HSE06 calculations in VASP 6.6.1 are used to identify, among 10 films with (010) faces, a crystal whose electron affinity equals 4.761 eV within 0.080 eV. One candidate is calculated at a time. All calculations were carried out on structures previously relaxed with PBEsol. The following table lists the candidates together with their band gap, taken from earlier calculations.

```
candidate        crystal structure                               film  band gap (eV)
Sb4Te5Se(010)                 C2/m                              8.5 Å            1.1
ZrHfS4(010)                 P2_1/m                              7.5 Å            1.9
MgCdSnO4(010)                    –            10 Å, Mg at the surface            2.8
Li2AgCl3(010)                 Immm                              7.9 Å            4.6
Ge2TeS(010)                     Cm                             10.0 Å            0.9
AlBN2(010)                  Pmc2_1                             15.0 Å            3.1
Si2Ge3Sn(010)                   Cm                    6.1 Å, H-capped            2.1
SiGe3Br(010)                     –  13 Å, H-capped, Br at the surface            0.9
CdHg2Te2Se(010)                  –            14 Å, Se at the surface            1.0
ZrHfO4(010)                     Pc                             15.7 Å            5.3
```

Earlier results for films with (010) faces show that a larger band gap mostly goes with a smaller electron affinity, and this trend is used to guide the choice of candidates. The first candidate, Li2AgCl3(010), yields an electron affinity of 2.161 eV. Since this result is too low, a crystal with a smaller band gap is selected next: SiGe3Br(010), with 0.9 eV, which gives 4.810 eV. The target of 4.761 eV is thus met by this crystal, and no further candidates were examined.